Which of 14 films that contain antimony has an electron affinity of 3.75 eV, within 0.10 eV? Calculations in GPAW with r2SCAN answer this, one candidate after another.

The table below gives the band gap for each candidate. These values come from earlier calculations.

```
candidate        crystal structure                    film  band gap (eV)
In3SbAs2(100)                I-4m2                   4.4 Å          1.345
Al3SbAs2(11-20)               P3m1                  10.3 Å          0.914
CdSb(010)                     Pbca                   4.1 Å          1.138
AlGa2SbAs2(100)              I-4m2                   8.2 Å          1.065
TiCoSb(110)           half-Heusler                   8.3 Å          0.328
Al6SbAs3P2(010)                 Cm                   6.1 Å          1.192
NaSbO2(110)                   C2/c                   9.2 Å          2.228
Al4InSb4P(100)                 I-4                  19.2 Å          0.821
Na3Sb(0001)               P6_3/mmc                  19.1 Å          1.015
Al5GaSb6(010)                   Cm                  13.2 Å          0.969
AlIn2SbAs2(100)               Imm2                   6.5 Å          0.533
KSbS2(001)                    C2/c                  14.6 Å          1.591
GaIn2Sb3(100)                 Imm2                   6.8 Å          0.414
Al2SbAs(110)                     –  9 Å, As at the surface          1.183
```

For films that contain antimony, earlier results link band gap and electron affinity. When the band gap is larger, the electron affinity is mostly smaller. This guides the search.

KSbS2(001) is the first candidate. It gives an electron affinity of 3.29 eV. This result is too low. A crystal with a smaller band gap is tried next. That is In3SbAs2(100), with a band gap of 1.345 eV. It gives 3.70 eV. The result lies within the tolerance. So this is the crystal sought.